Determination of the shear strain between [110] and [001] at which GaAs (zinc blende) attains a given band gap

For GaAs (zinc blende), the band gap depends on the shear strain between [110] and [001]. The aim is to find the setting that gives 0.75 eV within a tolerance of 0.01 eV, and G0W0@PBE calculations in ABINIT are used for this. The calculations were performed on structures previously relaxed with PBEsol. Only a limited set of settings is available for the calculations, namely 0, +0.75, +1.5 and +2.25 %.

At 0 %, the calculation yields 0.86 eV. A result that is too high was obtained at the extreme setting used first. Hence only the settings on the remaining side need be considered. With +0.75 %, the value 0.83 eV is found. Drawing a straight line through the two most recent results places the target at about +2.75 %. The calculation is carried out at +2.25 %, the setting closest to this, giving 0.75 eV. The result agrees with the target within the tolerance, so the search is stopped after three runs.